We ask at which biaxial strain in the (11-20) plane the volume per atom of Ti2Pt2SiGe (R3m) reaches 17.148 Å³, within 0.030 Å³, and answer with PBEsol calculations in the unnamed code. We treat the settings as a discrete list: -1, 0, +1 and +2 %. A run at any value outside this list is not possible.

The first run, at 0 %, gives 16.941 Å³.

The last value is too low, and stretching a crystal usually gives it more volume. So we step to +1 %, where the calculation returns 17.131 Å³. This result meets the target within the tolerance, and the search ends.